Worked solution: matching the mean nearest-neighbour distance of LiAlSn2O6 (R3) by choice of biaxial strain in the (0001) plane

I want the biaxial strain in the (0001) plane at which LiAlSn2O6 (R3) has a mean nearest-neighbour distance of 2.012 Å, to within 0.002 Å. To find it, I run SevenNet-l3i5 calculations in SevenNet. Only the following settings can be computed: -1.2, 0, +1.2 and +2.4 %.

Starting at 0 %, I get 1.988 Å. +2.4 % is the next setting I try, because the value is too low and stretching a crystal usually moves its atoms apart. It yields 2.012 Å. This satisfies the tolerance, so no further run is needed.